## Search for a target mean nearest-neighbour distance among crystals of space group P-4m2 that contain phosphorus

Calculations with SCAN in GPAW 26.7.0 are used to identify, among 9 crystals of space group P-4m2 that contain phosphorus, a crystal with a mean nearest-neighbour distance of 2.4013 Å, within 0.0040 Å. Candidates are taken one at a time. The candidates and their known mean atomic mass are listed below.

| candidate | mean atomic mass (u) |
|---|---|
| GaAlP2 | 39.7 |
| Al2Ga2As3P | 56.1 |
| Ga2SbP | 73.0 |
| Li2Zn2AsP | 41.8 |
| AlGa2InP4 | 50.6 |
| In2SbP | 95.6 |
| Al2SbP | 51.7 |
| Ga2AsP | 61.3 |
| Al2AsP | 40.0 |

The choice was guided by a trend found in earlier results for crystals of space group P-4m2 that contain phosphorus: where the mean atomic mass is higher, the mean nearest-neighbour distance is mostly larger as well. Starting with Li2Zn2AsP, the calculated value is 2.4932 Å. This result is too high, so a crystal with a lower mean atomic mass is taken next: GaAlP2, with 39.7 u. It gives 2.3668 Å. The value falls short of the target. The next candidate therefore has a higher mean atomic mass: Al2AsP, at 40.0 u, which gives 2.3994 Å. This crystal is therefore the one sought.